# Search over thickness of a film with (11-20) faces for the band gap of MgZnO2 (P3m1)

At which thickness of a film with (11-20) faces does the band gap of MgZnO2 (P3m1) reach 2.222 eV, within 0.010 eV? Calculations with PBEsol in VASP 6.6.1 answer this. The available settings are limited to 4.9, 6.5, 8.2 and 9.8 Å.

The search starts at 9.8 Å, which gives 2.058 eV.

An end-of-range setting was used first. Its value was too low, and only one direction was left open. The next run, at 6.5 Å, gave 2.219 eV.

This meets the target of 2.222 eV within the tolerance, and the search stops after two runs.